Using Quantum ESPRESSO with PBEsol, the search determines the pressure at which the longitudinal speed of sound of SrS (rock salt) equals 5.84 km/s, within a tolerance of 0.03 km/s. The available settings are 0, 2, 4, 6 and 8 GPa, and runs at any other setting are not possible.

A first calculation at 4 GPa yields 5.53 km/s. As the result is too low and the direction of change is not yet known, the workflow tries 6 GPa next and obtains 5.68 km/s. The linear estimate from the last two runs is about 8.1 GPa. Taking the nearest available setting, 8 GPa, the calculation gives 5.82 km/s. This result lies within the tolerance around the target of 5.84 km/s, so the search stops here after three runs.